We want the thickness of a film with (100) faces at which the mean nearest-neighbour distance of FeNiB2 (Pmn2_1) reaches 1.9228 Å, within 0.0006 Å, and we find it with PET-MAD-S 1.6 calculations in UPET 0.3.1. The runs are limited to 4.6, 6.1, 7.7 and 9.2 Å, and nothing in between.

We begin with 6.1 Å, which gives 1.9163 Å. That lands below the target. To see which way to go, we run a second time at 9.2 Å and get 1.9243 Å. Now the target sits between the results at 6.1 Å and 9.2 Å, so we run 7.7 Å, which lies between them, and get 1.9227 Å. That falls inside the tolerance around the target, and we are done after three runs.

Here are all the runs we just went through, in the order we made them.

| thickness (Å) | mean nearest-neighbour distance (Å) |
|---|---|
| 6.1 | 1.9163 |
| 9.2 | 1.9243 |
| 7.7 | 1.9227 |